# Target substitution energy in zinc-doped crystals

The task is to find, among 14 zinc-doped crystals, one with a substitution energy of 1.731 eV, within 0.300 eV. Candidates are calculated one by one with HSE06 in the unnamed plane-wave code. The distance to the site's neighbours of every candidate has been calculated before. These values appear in the table.

```
candidate,crystal structure,defect,mean distance to neighbours (Å)
TiTaAl2,P4/mmm,"Zn-doped, cell of 32 atoms",2.850
TiAl3,Cu3Au type,"Zn-doped, cell of 32 atoms",2.791
Ga4InCu3O8,Pmm2,"Zn-doped, cell of 32 atoms",2.099
La4InTe3,I4/mmm,"Zn-doped, cell of 32 atoms",3.189
MnAl2Si,P6_3/mmc,"Zn-doped, cell of 32 atoms",2.645
AlAgO2,Pna2_1,"Zn-doped, cell of 32 atoms",1.956
CuPSe,Pnma,"Zn-doped, cell of 24 atoms",2.448
Cu2HgSiTe4,I-42m,"Zn-doped, cell of 40 atoms",2.703
Ti5Al2C3,R-3m,"Zn-doped, cell of 40 atoms",2.969
SiN2,Pa-3,"Zn-doped, cell of 48 atoms",2.001
TiAlCu2,Heusler,"Zn-doped, cell of 32 atoms",2.601
TaC,rock salt,"Zn-doped, cell of 54 atoms",2.250
CoPtO2,R-3m,"Zn-doped, cell of 28 atoms",2.009
Ru,hcp,"Zn-doped, cell of 36 atoms",2.692
```

Earlier results for zinc-doped crystals show that a larger distance to the site's neighbours mostly goes with a lower substitution energy. This guides the choice among these candidates. We start with Zn-doped Ti5Al2C3, which gives 0.763 eV. Since the result is too low, the next choice is Zn-doped TiAl3, with a smaller distance to the site's neighbours of 2.791 Å. The calculation gives -0.140 eV. Zn-doped TiAl3 does not follow the rule of thumb. Its result lies further from the target. The distance to the site's neighbours is clearly not the only factor, and the search goes on. Since the result is too low, the next choice is Zn-doped CuPSe, with a smaller distance to the site's neighbours of 2.448 Å. The calculation gives -0.301 eV. With Zn-doped CuPSe, the value went the wrong way. The distance to the site's neighbours alone does not decide the outcome. We go on. Since the result is too low, the next choice is Zn-doped Ga4InCu3O8, with a smaller distance to the site's neighbours of 2.099 Å. The calculation gives 1.605 eV. Its result meets the target of 1.731 eV. This crystal is the answer.